Question: what biaxial strain in the (100) plane gives VMo2Si6 (Fmmm) a density of 5.559 g/cm³, within 0.020 g/cm³? Runs at several settings with MACE-MPA-0 in MACE answer it. Possible runs are restricted to the settings -1.5, 0, +1.5 and +3 %.

We start at 0 % and obtain 5.697 g/cm³. The value so far is too high. Since stretching a crystal usually lowers its density, the next setting should lie on the side that corrects this, so the next run uses +1.5 %. It gives 5.567 g/cm³. That is close enough to the target 5.559 g/cm³, and the search ends after two runs.